It is asked at which share of Ag replaced by Na the mean nearest-neighbour distance of AgF (rock salt) reaches 2.372 Å, within 0.006 Å. The question is answered by calculations with PBEsol in Quantum ESPRESSO 7.5. The settings open to calculation are restricted to 0, 25, 50, 75 and 100 %.

The search is begun at 25 %, where 2.430 Å is obtained. Because the value is too high and the direction of the required change is not yet known, a second calculation is performed at 75 %. The result is 2.376 Å. The deviation from the target of 2.372 Å is within the tolerance, so the search stops here, after two runs in all.